**Setting the pressure for a target Fermi velocity in ZnCu (CsCl type)**

The task is to find the pressure at which ZnCu (CsCl type) has a Fermi velocity of 13.66 ×10⁵ m/s, within 0.01 ×10⁵ m/s. Calculations with PBE+D3, run in CP2K 2026.2, provide the answer. The available runs cover 0, 4, 8 and 12 GPa and nothing in between.

Starting from 0 GPa, the calculation gives 13.58 ×10⁵ m/s.

With the first run at an extreme setting already falling short, the search can move in one direction only. It continues with 8 GPa and obtains 13.73 ×10⁵ m/s.

A straight line through the last two runs reaches the target at about 4.3 GPa. The nearest available setting is 4 GPa, which gives 13.66 ×10⁵ m/s.

This lies close enough to the target to end the search.